Runs with PET-OMat-S+D3(BJ) in UPET 0.3.1 determine at which strain along [001] under uniaxial stress the uniaxial stress of Sn4SeS7 (Cm) equals -1.0 GPa, within 0.2 GPa. The search is limited to the settings -2, -1, +1 and +2 %.

Starting at -2 %, the calculation gives -2.2 GPa.

The current result is too low, and more stretching needs more tensile stress. The next run therefore uses -1 % and yields -1.1 GPa. With the result inside the tolerance around the target of -1.0 GPa, the search finishes after two runs.